Among 9 crystals with the half-Heusler structure that contain bismuth, the one with a density of states near the Fermi level of 1.27 states/eV per atom is to be found, to within 0.10 states/eV per atom. The candidates are calculated one at a time in VASP with PBE.

The volume per atom of each candidate is known from earlier calculations and is listed in the following table.

```
candidate  volume per atom (Å³)
MgNiBi                   20.595
LiMgBi                   23.496
LuPtBi                   24.699
ErPtBi                   25.962
YbPdBi                   25.621
NdPdBi                   27.180
DyPtBi                   25.962
DyPdBi                   25.912
YRuBi                    24.693
```

Earlier results for crystals with the half-Heusler structure that contain bismuth show that those with a larger volume per atom mostly have a higher density of states near the Fermi level. This is used to guide the choice of the next candidate.

The first candidate is DyPtBi, for which a density of states near the Fermi level of 2.69 states/eV per atom is obtained. The result lies above the target. For this reason LiMgBi is taken next, as its volume per atom is smaller (23.496 Å³). A value of 0.27 states/eV per atom is obtained. The next candidate is chosen with a straight line through the last two results, which meets the target at a volume per atom of about 24.515 Å³. This is closest to YRuBi (24.693 Å³), which gives 1.31 states/eV per atom. With this crystal the target is reached, so no further candidates need to be calculated.